We look for the biaxial strain in the (001) plane that brings the strain normal to the plane of Al2Mo (P4/mmm) to 0.81 %, to within 0.07 %, with PBE calculations run in SIESTA 5.4.2. Runs can be done only at -1.5, -0.75, +0.75 and +1.5 %.

At +1.5 %, the first result is -0.64 %.

The current result is too low. Because a crystal that is stretched in a plane usually gets thinner across it, the step goes to +0.75 %. It gives -0.33 %.

From a straight line through the last two points, the target lies at about -2.01 %. At -1.5 %, the nearest available setting, the run gives 0.80 %.

The result is close enough to 0.81 %, and the search ends here.

For reference, the following table collects the runs described above in the order in which they were made.

```
strain (%)  normal strain (%)
1.5                     -0.64
0.75                    -0.33
-1.5                     0.80
```